For ZrTi6N7 (R-3m), where does the lattice parameter a hit 3.01 Å, to within 0.01 Å, as we vary the pressure? We find out with PBE in SIESTA 5.4.2. What we have to work with is a fixed set of settings, namely 0, 5, 10 and 20 GPa.

The first run is at 20 GPa, and it comes out at 2.98 Å.

The value so far is too low, and since pressure usually shortens the lattice parameters, the next setting to try is 10 GPa, which gives 3.01 Å.

That result is within the tolerance, and the search ends.